At which biaxial strain in the (010) plane does the density of states near the Fermi level of FeNiPdPt (Pmmm) come to 0.908 states/eV per atom, within 0.004 states/eV per atom? We answer this with PBEsol calculations in VASP. Runs are available at -4.5, -3, -1.5 and 0 % and at no other setting.

Our first run uses -3 % and returns 0.937 states/eV per atom.

Since the value exceeds the target and one run gives no direction, we add a run at -1.5 %. It returns 0.905 states/eV per atom.

That meets the target of 0.908 states/eV per atom within the tolerance, and the search stops after two runs.

From an interpolation between the runs, we estimate that -1.64 % gives exactly 0.908 states/eV per atom.